We want a crystal with a minimum direct gap of 3.454 eV, within 0.100 eV, from a list of 12 films that contain magnesium. Method: PBE, program: VASP, one candidate per run.

From earlier calculations we already know the mean nearest-neighbour distance for every candidate. Here they are:

```
candidate	crystal structure	film	mean nearest-neighbour distance (Å)
MgZn4SeS4(11-20)	R3m	3.9 Å	2.293
Mg3CdO4(010)	Cm	6.7 Å	1.961
Mg2Sn2SbAs3(11-20)	–	9 Å, Sb at the surface	2.617
MgHf2O5(010)	Cmcm	10.4 Å	1.985
MgTe(10-10)	NiAs type	14.7 Å	2.945
MgZrN2(11-20)	R-3m	6.4 Å	2.072
Mg2Ge(111)	antifluorite	7.4 Å	2.735
Mg2ZnCdO4(110)	P4mm	4.4 Å	2.099
Mg4TeSe3(11-20)	R3m	8.7 Å	2.566
MgC2(001)	I4/mmm	14.1 Å	1.570
CaMg2Sn2S5(100)	I4/mmm	8.0 Å	2.591
Mg3Te2S(10-10)	–	12 Å, S at the surface	2.605
```

For films that contain magnesium, past results show mean nearest-neighbour distance and minimum direct gap mostly moving in opposite directions: a larger mean nearest-neighbour distance, a smaller minimum direct gap. That steers the search. The first run is CaMg2Sn2S5(100), giving 1.484 eV. That falls short. Trying a smaller mean nearest-neighbour distance with MgHf2O5(010) (1.985 Å) gives 3.555 eV. The last result is above the target, so the search moves to a larger mean nearest-neighbour distance. MgZrN2(11-20), with 2.072 Å, gives 1.744 eV. Search closed after three runs without a hit. Going by the results so far and the rule we used to steer the search, the crystal we want should have a mean nearest-neighbour distance between 1.985 Å and 2.072 Å, but none of the remaining candidates falls in that window. The closest was MgHf2O5(010), at 3.555 eV.